We now ask at which biaxial strain in the (100) plane the band gap of KAg2PS4 (I-42m) reaches 1.166 eV, to within 0.004 eV, and we answer this with calculations using PBEsol in GPAW. We should keep in mind that runs are possible only at 0, +1, +2 and +3 %.

The search opens with a run at 0 %, which gives 1.136 eV.

A value that is too low at an end of the range tells us which way to go, since settings exist on one side only. The next step is +1 %, and this run gives 1.166 eV. The result therefore lies close enough to the target of 1.166 eV, and we stop after two runs.